At which pressure does the density of AlAsO3 (R3m) reach 4.48 g/cm³, within 0.01 g/cm³? We answer this with PBE calculations in VASP 6.6.1. The workflow accepts only 0, 1.5, 3, 4.5 and 6 GPa as settings, so the answer has to come from this list.

We begin with 0 GPa, which gives 4.29 g/cm³. With the value too low, we turn to 1.5 GPa, because pressure raises the density. This run gives 4.36 g/cm³. Fitting a straight line to the last two runs puts the target near 4.1 GPa. We take 4.5 GPa, the closest setting, which yields 4.48 g/cm³. That is within the tolerance, so no further runs are needed.